**Controlling the mean nearest-neighbour distance of AlAs (zinc blende) through the biaxial strain in the (110) plane**

A search was made for the biaxial strain in the (110) plane at which the mean nearest-neighbour distance of AlAs (zinc blende) equals 2.3649 Å to within 0.0020 Å, using GFN1-xTB as implemented in tblite. Calculations are available only at -4.5, -3, -1.5 and 0 %, so the search is confined to these settings.

The search begins at -3 %, where the value is 2.3794 Å. Because stretching a crystal usually moves its atoms apart, a result that is too high points to the side of the range where -4.5 % lies, and the run at that setting gave 2.3660 Å. This is close enough to the target of 2.3649 Å, and the search ended after two runs.